**Screening crystals of space group I4/mmm by density**

The goal here is to find, among 15 crystals of space group I4/mmm, a crystal with a density of 5.3 g/cm³, within 0.3 g/cm³. Each candidate is calculated separately with PBEsol in the unnamed code.

The following table shows the known mean atomic mass of each candidate.

```
candidate    mean atomic mass (u)
TiTa2C3                        74
LaCo2B2                        56
Rb2AgPdF6                      50
ZrTiGe                         71
Nb8Ru                          94
BaRh2As2                       99
In4Ag                         113
Ta2Mo3                        130
Zn3AgPt4                      136
In4Cu                         105
LaScSn                        101
ZrF2                           43
MnRh2Si                        72
ZnSn2H6                        34
Sc2Zn4FeGe2                    61
```

The choice of candidate is guided by earlier results for crystals of space group I4/mmm, in which a higher mean atomic mass mostly came with a higher density.

A first calculation for Ta2Mo3 gives 13.4 g/cm³.

Too high. The next choice is Rb2AgPdF6, with a lower mean atomic mass of 50 u, and it yields 5.1 g/cm³.

That is close enough to 5.3 g/cm³, and the search among the crystals is complete.